### A crystal with a specified maximum gap near the Fermi level from among phosphorus-doped crystals that contain selenium

Calculations with the unnamed code at the HSE06 level were carried out candidate by candidate to find which of 11 phosphorus-doped crystals that contain selenium has a maximum gap near the Fermi level of 0.681 eV within 0.070 eV. Table entries below give the change in volume per atom of each candidate as known from earlier calculations.

| candidate | crystal structure | defect | change in volume (%) |
|---|---|---|---|
| BaAl2Se2S2 | Cccm | P-doped, cell of 28 atoms | 0.40 |
| Cu2GeSe2S | Cmc2_1 | P-doped, cell of 36 atoms | -0.21 |
| Mg6Se5S | C2/m | P-doped, cell of 48 atoms | 0.34 |
| ZnCd6Se3S4 | R3m | P-doped, cell of 42 atoms | 0.04 |
| BiSeO | I4/mmm | P-doped, cell of 30 atoms | -0.49 |
| ZnCu2GeSe4 | I-42m | P-doped, cell of 32 atoms | -0.93 |
| ZnHg3Se2S2 | Pmm2 | P-doped, cell of 32 atoms | -0.17 |
| Ga2TeSe2 | I4_1md | P-doped, cell of 30 atoms | -0.52 |
| Mg2Zn2HgSe5 | I-4m2 | P-doped, cell of 50 atoms | -0.04 |
| In2SeS2 | I4_1md | P-doped, cell of 40 atoms | 1.02 |
| GaAgSe2 | I-42d | P-doped, cell of 32 atoms | -0.98 |

Since earlier results for phosphorus-doped crystals that contain selenium show that a larger change in volume per atom mostly goes with a larger maximum gap near the Fermi level, the candidates are chosen with this in mind. For the first candidate, P-doped BaAl2Se2S2, the calculation gives 2.205 eV. Being too high, this led us to a candidate with a smaller change in volume per atom, namely P-doped GaAgSe2 (-0.98 %), for which the calculation gives 0.738 eV. This crystal is therefore the one that was looked for, and the search ends after two runs.